**Screening films with (100) faces by electron affinity**

Among 9 films with (100) faces I want to find one with an electron affinity of 4.30 eV, within 0.10 eV. The electron affinity is computed with PBE in VASP for one candidate after another.

Here is the band gap of each candidate, as found in earlier calculations.

| candidate | crystal structure | film | band gap (eV) |
|---|---|---|---|
| GeSnO4(100) | Cmmm | 16.3 Å | 0.557 |
| Ag2S(100) | Cmcm | 4.6 Å | 2.225 |
| CuBiSCl2(100) | Cmcm | 4.0 Å | 1.606 |
| Cs2CdCl4(100) | I4/mmm | 10.8 Å | 3.152 |
| SnSiO4(100) | Pmn2_1 | 6.0 Å | 1.260 |
| MgCoO2(100) | Pmn2_1 | 9.8 Å | 0.276 |
| MgZnO2(100) | C2/m | 19.3 Å | 2.148 |
| CsCSN(100) | – | 8 Å, S at the surface | 4.019 |
| Ga5As2P3(100) | I-4m2 | 5.9 Å | 0.355 |

For films with (100) faces, I know from earlier results that the electron affinity mostly falls as the band gap rises. Where I need a smaller electron affinity, I pick a candidate whose band gap is larger.

Starting with CsCSN(100), I get 1.42 eV.

That is too low, so I turn to a crystal with a smaller band gap: CuBiSCl2(100), at 1.606 eV. It gives 4.43 eV.

A linear estimate from the last two runs gives a band gap of about 1.710 eV. The closest candidate still available is MgZnO2(100), at 2.148 eV, and it comes out at 3.00 eV.

Let me sum up where the search stands after three runs. Judging by the results and the rule I followed, the band gap I need lies between 1.606 eV and 2.148 eV. No candidate left untried has a band gap in that window. The best I found was 4.43 eV, for CuBiSCl2(100).